# Strain along [010] under uniaxial stress as a control parameter for the density of states near the Fermi level of Fe5Ni3 (C2)

The aim here is to find the strain along [010] under uniaxial stress at which the density of states near the Fermi level of Fe5Ni3 (C2) equals 0.890 states/eV per atom to within 0.005 states/eV per atom. The calculations use PBEsol as implemented in SIESTA. Calculations are available only at -4.5, -3, -1.5 and 0 %.

The search starts at -3 %, where the result is 0.841 states/eV per atom. This is too low, and a single run does not show which direction raises it, so a second run is made at -4.5 %. It gives 0.893 states/eV per atom.

This lies within the tolerance, and the search ends after two runs. An interpolation between the calculated points puts exactly 0.890 states/eV per atom at about -4.41 %.